The question addressed here is what share of Ge replaced by Si gives HfGe2N4 (R3m) a volume per atom of 10.03 Å³, within 0.05 Å³. It is answered by a sequence of PBEsol calculations in VASP. Calculations are available only at the following settings: 0, 25, 50, 75 and 100 %.

The first run, at 50 %, gives 10.66 Å³. This is above the target. Since a single run does not show which direction to take, a second run is made at 25 %. It gives 10.85 Å³. The last step moved the value away from the target, so the next run is made on the other side, at 75 %. It gives 10.36 Å³. Since the value approached the target without reaching it, the next setting, 100 %, lies further in the same direction. The result is 10.06 Å³. This lies within the tolerance around the target of 10.03 Å³, and the search ends after four runs.